Among 12 crystals that contain hydrogen, one is sought whose band gap lies within 0.1 eV of 3.2 eV. Candidates are calculated one after the other, using LDA in Quantum ESPRESSO. All calculations start from structures that had been relaxed with PBE+D3(BJ).

Known values of mean atomic mass for the candidates:

```
candidate           mean atomic mass (u)
SrHCl (P4/nmm)                        41
CaCdH4O4 (P2/m)                       22
RbBH8O7 (P-1)                         13
LiHO (P4/nmm)                          8
HfSb2H2O6 (P-3m1)                     47
CaH2O2 (P-3m1)                        15
SrHI (P4/nmm)                         72
NaBH8O7 (P-1)                          9
AlH3O3 (P2_1/c)                       11
RbHO (P2_1/m)                         34
Mg4H2O5 (P-3m1)                       16
K2CaH2Cl2 (P4/mmm)                    27
```

Among crystals that contain hydrogen, those with a higher mean atomic mass mostly have a smaller band gap. The search uses this as a guide.

First candidate: RbHO, with a band gap of 3.0 eV.

This is too low. A crystal with a lower mean atomic mass is next: K2CaH2Cl2, with 27 u. It gives 3.2 eV.

That is close enough to 3.2 eV. This crystal is the one looked for.